Tuning the maximum zone-centre phonon frequency without LO shift of NaScO2 (R-3m) by strain along [0001] under uniaxial stress

The target is a maximum zone-centre phonon frequency without LO shift of 547.21 cm⁻¹ for NaScO2 (R-3m), with a tolerance of 0.80 cm⁻¹. The setting varied is the strain along [0001] under uniaxial stress. Each run uses PET-MAD-S 1.6+D3(BJ) in UPET. Runs were possible only at the settings -2.4, -1.2, 0, +1.2 and +2.4 %.

The starting point is 0 %. It gives 540.35 cm⁻¹. The value is too low. A single run cannot show the trend, so we also run at −1.2 %. That gives 543.11 cm⁻¹. A straight line through the last two runs reaches the target at about −3.0 %. The nearest available setting is −2.4 %. It gives 547.38 cm⁻¹. The result falls within the tolerance. In total, the search took three runs.

The following table repeats each run from the text above in sequence.

| strain (%) | max. phonon at Γ, no LO shift (cm⁻¹) |
|---|---|
| 0 | 540.35 |
| −1.2 | 543.11 |
| −2.4 | 547.38 |